# Finding the share of Te replaced by Se that gives CdTe (zinc blende) a set lattice parameter a

We calculate the lattice parameter a of CdTe (zinc blende) with PET-MAD-S 1.6 in UPET at several values of the share of Te replaced by Se until it equals 6.13 Å within 0.02 Å. The available settings are 0, 25, 50, 75 and 100 %, and no others.

A first run at 75 % yields 6.24 Å. Too high, and one run shows no direction, so a second run follows at 50 %: 6.35 Å. That went the wrong way, so 100 % is tried instead and gives 6.13 Å. This meets the target: 100 % gives 6.13 Å, after three runs.